### The ionisation energy of sheets that contain bismuth and the search for a prescribed value

The following question is considered: which of 14 sheets that contain bismuth has an ionisation energy of 4.76 eV, within 0.08 eV? The ionisation energy is obtained with PBE+D3(BJ) in Quantum ESPRESSO, one candidate after another. From earlier calculations, the mean nearest-neighbour distance is known for each of the candidates. The table below gives these values.

| candidate | form | mean nearest-neighbour distance (Å) |
|---|---|---|
| BiSbS2I2 | 2 layers | 2.7599 |
| Bi2Se3 | single layer | 2.9007 |
| BiSbTe2S | single layer | 2.9619 |
| Al2Cu2Bi2S3Cl8 | 2 layers | 2.2365 |
| BiBr3 | 2 layers | 2.8866 |
| Bi2Te2S | single layer | 2.9712 |
| Bi4TeSe5 | single layer | 2.9131 |
| BiSbTe3 | turned 180°, Te over a deeper Te | 3.0526 |
| BiSb3Te6 | 2 layers | 3.0244 |
| Bi2TeSe2 | 2 layers | 2.9429 |
| Bi2Te3 | parallel, Te over Te | 3.0913 |
| BiIO | 3 layers | 2.6925 |
| CdBiClO2 | single layer | 2.2315 |
| ZnBi2Se4 | 2 layers | 2.7752 |

In earlier results for sheets that contain bismuth, the ionisation energy mostly falls as the mean nearest-neighbour distance rises, a larger mean nearest-neighbour distance going with a lower ionisation energy. This trend guides the selection.

The calculation is first performed for CdBiClO2, yielding an ionisation energy of 6.90 eV. To lower the result, a crystal with a larger mean nearest-neighbour distance is required, and BiSb3Te6, with 3.0244 Å, is selected. It gives 4.76 eV. With this, the crystal that was sought has been found.